I looked among 12 crystals that contain niobium for a volume per atom of 16.60 Å³, within 0.20 Å³. The volume per atom was calculated for one candidate after another, with PET-OMat-S in UPET. The mean atomic mass of each candidate is already known and is listed below.

```
candidate            mean atomic mass (u)
HfTaNb2C4 (R3m)                        74
Nb3Te5Se (Cm)                         111
TaNbP2 (Pc)                            84
NbCu (NiAs type)                       78
ZrTaNbN3 (P3m1)                        68
TaNbWC3 (P-62m)                        82
ZrHfNb2N4 (P2/m)                       64
TaNb3Mo2 (P-3m1)                      109
HfNbO4 (P2_1)                          56
Ta2Nb3CN4 (Amm2)                       71
Zr2Hf2NbC3N2 (Imm2)                    70
Nb3Co6CuW3 (Cm)                        96
```

Among crystals that contain niobium, earlier results show that those with a higher mean atomic mass mostly have a larger volume per atom. I used this to guide the choice. The first candidate is HfNbO4, and its volume per atom comes out as 11.52 Å³. Too low, so I looked for a higher mean atomic mass and took NbCu (78 u). The result is 16.69 Å³. I therefore take this crystal as the answer to the search, after two runs in total.